We seek the share of S replaced by Te at which HfSn2SeS5 (single layer) attains a formation energy of −0.71 eV/atom to within 0.02 eV/atom, determining it through PET-OMat-S calculations in UPET. Because runs can be performed only at 0, 20, 60, 80 and 100 %, the discussion that follows is confined to these settings.

A calculation at 60 % provides the starting value of −0.54 eV/atom. Being too high, the value calls for a second run to find the direction, and at 80 % this yields −0.47 eV/atom. A straight line through the last two runs reaches the target at about 11 %, and the nearest available setting, 20 %, gives −0.66 eV/atom. On a linear estimate the target lies at about 4 %, and at 0 %, the nearest setting available, one obtains −0.74 eV/atom. No available setting satisfies the target of −0.71 eV/atom. The results for the adjacent settings 0 % and 20 % lie on either side of it without coming within the tolerance, and the nearer of them, 0 %, gives −0.74 eV/atom. Interpolating linearly between the two suggests that the target would be reached at about 8 %.

Taken together, these calculations are summarized below in the order in which they were made.

| share replaced (%) | formation energy (eV/atom) |
|---|---|
| 60 | −0.54 |
| 80 | −0.47 |
| 20 | −0.66 |
| 0 | −0.74 |